Which of 8 films that contain lead has an electron affinity of 3.347 eV, give or take 0.100 eV? To answer this, we calculate the electron affinity of one candidate after another, using HSE06 in the unnamed plane-wave code. The structures entering these calculations come from an earlier relaxation with PBEsol.

Before starting, we gather the band gap of each candidate from earlier calculations in the following table.

```json
[
  {"candidate": "MgPbO3(11-20)", "crystal structure": "R3c", "film": "10.8 Å", "band gap (eV)": 2.038},
  {"candidate": "PbS(110)", "crystal structure": "rock salt", "film": "18.8 Å", "band gap (eV)": 0.561},
  {"candidate": "Sn2Pb3Te4Se(100)", "crystal structure": "I4mm", "film": "8.9 Å", "band gap (eV)": 0.822},
  {"candidate": "PbO2(100)", "crystal structure": "Pbcn", "film": "7.6 Å", "band gap (eV)": 1.277},
  {"candidate": "PbClF(100)", "crystal structure": "P4/nmm", "film": "8.1 Å", "band gap (eV)": 4.924},
  {"candidate": "BaCu2PbO3(100)", "crystal structure": "–", "film": "13 Å, Pb at the surface", "band gap (eV)": 1.980},
  {"candidate": "CdPbSeS(11-20)", "crystal structure": "R3m", "film": "10.4 Å", "band gap (eV)": 2.259},
  {"candidate": "Hg5Ge3Pb2S5(11-20)", "crystal structure": "–", "film": "9 Å, Pb at the surface", "band gap (eV)": 0.888}
]
```

Since earlier results for films that contain lead show that those with a larger band gap mostly have a smaller electron affinity, we let the band gap guide our choice.

We start with MgPbO3(11-20), whose electron affinity comes out as 5.928 eV. Since we are above the target, the next candidate should have a larger band gap. We choose PbClF(100), whose band gap is 4.924 eV, and get 2.498 eV. That falls short of the target, so we move to CdPbSeS(11-20), which has a smaller band gap of 2.259 eV. The calculation gives 3.326 eV. This crystal is therefore the one we were looking for, and the search ends here.